# Search for a target effective hole mass among crystals that contain antimony

Which of 12 crystals that contain antimony has an effective hole mass of 0.35 mₑ, within 0.01 mₑ? To answer this, the effective hole mass is calculated for one candidate at a time with r2SCAN in the unnamed code. Earlier calculations give the band gap of each candidate, as listed below.

```
candidate          structure  band gap (eV)
Al3Ga2InSb4P2             C2            0.6
Al3Sb2As                Imm2            1.4
Na3Sb               P6_3/mmc            1.0
Al4GaIn5Sb8As2            C2            0.6
Al7Sb2As2P3              R3m            0.5
Al5InSbAs3P2              P1            1.7
AlGaSbP                 Pmm2            0.6
AlGaInSb2P            C222_1            0.6
TiCoSb          half-Heusler            1.2
Ga6Sb2AsP3                Pm            0.5
Na2LiLu3Rh3Sb3          Imm2            0.4
Al3InSb2P2               R3m            0.9
```

Earlier results for crystals that contain antimony show that those with a larger band gap mostly have a larger effective hole mass, and this guides the choice. First in line is Al3Ga2InSb4P2. Its calculated effective hole mass is 0.17 mₑ. This is too low, so a crystal with a larger band gap comes next: Na3Sb, whose band gap is 1.0 eV. It gives 0.35 mₑ. In total two runs were needed to find the crystal that was looked for.